The task is to pick, from 12 crystals that contain scandium, the one whose minimum direct gap is 2.551 eV within 0.090 eV. We work through the candidates one by one, using PW91 in GPAW 26.7.0. Earlier calculations give the formation energy for every candidate, as shown in the following table.

```
candidate,structure,formation energy (eV/atom)
ScAlCu2O4,P-3m1,-2.193
Lu2ScAlO6,P4/mmm,-3.023
ScInN2,P4/mmm,-0.758
Y2ScAlO6,P4/mmm,-3.174
ScAlN2,P4/mmm,-1.431
Sc2CdO4,spinel,-2.899
La2ScAlO6,P4/mmm,-3.360
ScAlGaN3,P3m1,-1.017
YScO3,P3m1,-3.526
Na2ScTe2F,Cmmm,-1.553
ScAlN2,R-3m,-1.529
ScGaN2,R-3m,-0.964
```

Earlier results tell us something helpful about crystals that contain scandium: those with a higher formation energy mostly have a smaller minimum direct gap. We let this guide the search.

Starting with ScAlGaN3, we get a minimum direct gap of 2.099 eV. Too low. The next candidate should have a lower formation energy, so we take ScAlN2 (P4/mmm), at -1.431 eV/atom, and get 0.755 eV. With ScAlN2 (P4/mmm), the search moved away from the target despite the rule of thumb. The formation energy does not decide everything, and we continue. To bring the value up toward the target, we try Y2ScAlO6, with a lower formation energy of -3.174 eV/atom. The result is 2.630 eV. After three runs, we have our answer: Y2ScAlO6, with 2.630 eV, meets the target of 2.551 eV.